We have 12 single layers. We want one with a work function of 5.0 eV, give or take 0.1 eV. Each candidate is calculated separately with PBEsol in the unnamed plane-wave code.

Earlier calculations give the mean nearest-neighbour distance of each candidate. The table below lists these values.

```
candidate,mean nearest-neighbour distance (Å)
ScTe3,2.82
TiTe2,2.74
MnFeBr4,2.60
TaO2,2.07
Nb2W2MoS10,2.40
HfSnSe4,2.67
Nb3SnS8,2.47
TiSe2,2.53
RuBr3,2.48
HfTiTe2SeS,2.59
ZrTiVS6,2.39
TiS2,2.40
```

Here is a useful pattern from earlier results. Among single layers, the work function is mostly smaller when the mean nearest-neighbour distance is larger. This guides the search.

First we calculate ZrTiVS6. The result is 5.7 eV. The value lies above the target. The next candidate should have a larger mean nearest-neighbour distance. HfSnSe4 has 2.67 Å, and it gives 5.8 eV. This step did not help. The result for HfSnSe4 went the wrong way. The mean nearest-neighbour distance is only a rough guide. So we keep searching. To lower the result, the search moves to a larger mean nearest-neighbour distance, selecting ScTe3 (2.82 Å). The value obtained is 5.0 eV. ScTe3 meets the target. Its value is 5.0 eV. The search took three runs.